## Reaching a set Fermi velocity in AlRu (CsCl type) by adjusting the pressure

Which pressure brings the Fermi velocity of AlRu (CsCl type) to 5.957 ×10⁵ m/s, give or take 0.010 ×10⁵ m/s? The answer comes from PBEsol calculations in the unnamed code. No values are stored for settings other than 0, 2.5, 5 and 10 GPa.

At 0 GPa, the starting run gives 5.671 ×10⁵ m/s. Starting from an end of the range produced a value that was too low, so all remaining candidates lie on one side. Next in line is 5 GPa, with a result of 5.816 ×10⁵ m/s. By a linear estimate from the last two runs, the target lies at about 9.9 GPa. Running at 10 GPa, the nearest available setting, gives 5.953 ×10⁵ m/s. This is within the tolerance, so the search ends here.